The aim is to find, among 9 crystals of space group Cm, a crystal whose Debye temperature is 510.3 K to within 10.0 K. Candidates are calculated one after another using PET-MAD-S 1.6 in UPET 0.3.1.

The table below lists the volume per atom of each candidate, taken from previous calculations.

| candidate | volume per atom (Å³) |
|---|---|
| Mg10TeSe8S | 26.6 |
| WMoBiP3 | 17.1 |
| WMoAsP3 | 15.4 |
| Mg10Al3Sn | 21.6 |
| Al2Ga3In3Sb8 | 31.3 |
| WMoSbP3 | 16.5 |
| VWN | 11.2 |
| YAl3Ga2N6 | 11.9 |
| Mg7Te5SeS | 30.7 |

Earlier results for crystals of space group Cm show that those with a larger volume per atom mostly have a lower Debye temperature. This relation guides the choice of the next candidate.

The search starts with Mg10Al3Sn, and the result is 377.4 K. The value lies below the target. Moving to a smaller volume per atom, the next choice is WMoAsP3 (volume per atom: 15.4 Å³), with the result 491.5 K. The result is too low, so a crystal with a smaller volume per atom is taken next: YAl3Ga2N6, with a volume per atom of 11.9 Å³. It gives 624.2 K. The search ends without a match. Based on the results so far and the rule guiding the search, the wanted crystal should have a volume per atom between 11.9 Å³ and 15.4 Å³, yet none of the untried candidates falls in that range. The closest result was that of WMoAsP3, at 491.5 K.